The question is which of 12 films that contain oxygen reaches an electron affinity of 6.088 eV within 0.200 eV. Each candidate gets its own PBE calculation in SIESTA 5.4.2. I list the band gap of each candidate here, as known from earlier calculations.

| candidate | crystal structure | film | band gap (eV) |
|---|---|---|---|
| ZrO2(100) | P4_2/nmc | 9.1 Å | 2.822 |
| Sr2HfO4(010) | Pbam | 10.3 Å | 3.174 |
| MgO(001) | rock salt | 12.7 Å | 3.795 |
| Sc2BiBrO4(101) | P4/mmm | 10.8 Å | 2.706 |
| HfSiO4(010) | Cmmm | 13.1 Å | 1.520 |
| ZrGeO4(100) | Cmmm | 13.2 Å | 0.928 |
| Sr2ZrSnO6(100) | I4/m | 8.7 Å | 2.483 |
| GeSnO4(010) | P2_1/c | 5.0 Å | 1.215 |
| SrCaTi2O6(100) | I-42m | 10.9 Å | 2.596 |
| Al2O3(0001) | R-3c | 6.6 Å | 5.042 |
| Ga2O3(0001) | R-3c | 9.1 Å | 2.613 |
| GeO2(001) | C2/m | 19.2 Å | 1.234 |

Earlier results for films that contain oxygen show that those with a larger band gap mostly have a smaller electron affinity. I use this to guide the choice.

The first candidate is HfSiO4(010), and its electron affinity comes out as 5.575 eV.

To bring the value up I go to a smaller band gap: GeSnO4(010) at 1.215 eV gives 6.237 eV.

This is the crystal I was looking for.